In this example we had 9 sheets that contain bromine and wanted to find one with an ionisation energy of 5.346 eV, within 0.080 eV. We calculated the ionisation energy with HSE06 in VASP 6.6.1, one candidate at a time. The structures used here came from an earlier relaxation with rev-vdW-DF2. We began by looking up the band gap of each candidate, which earlier calculations had already provided. These values are collected here.

```
candidate                     form  band gap (eV)
MnZnBr4                   2 layers          3.697
CoNiBr4                   2 layers          2.688
FeBr3                     2 layers          2.094
VBr3                  single layer          2.500
CrBr3                     2 layers          2.955
CdBr2      turned 180°, Br over Br          4.327
Sn2AsBr                   2 layers          0.800
GePbPBr                   2 layers          1.065
CrSBr                 single layer          1.939
```

From earlier results we knew that, for sheets that contain bromine, the ionisation energy mostly rose with the band gap. So when we needed a higher ionisation energy, we looked at candidates with a larger band gap.

1. Our first calculation was for CrSBr, which gave 7.013 eV.
2. The last value was too high, so we looked for a smaller band gap. With 0.800 eV, Sn2AsBr fit, and it gave 5.393 eV.

That was close enough, and we had found the crystal we were after.